**Tuning the lattice parameter b of LaScSi2O7 (C2) through the pressure**

We searched for the pressure that gave LaScSi2O7 (C2) a lattice parameter b of 8.73 Å, within 0.04 Å. The calculations used SevenNet-0 in SevenNet. We could run the calculations at 0, 4, 8, 12 and 16 GPa and at no other settings.

At 0 GPa, the first run gave 8.88 Å.

So far the result was too high. It is known that pressure usually shortens the lattice parameters. That pointed to 8 GPa as the next setting. The run gave 8.55 Å.

A straight line through the last two runs reached the target at about 3.6 GPa. The nearest available setting was 4 GPa. It gave 8.73 Å.

That fell within the tolerance. No further run was needed.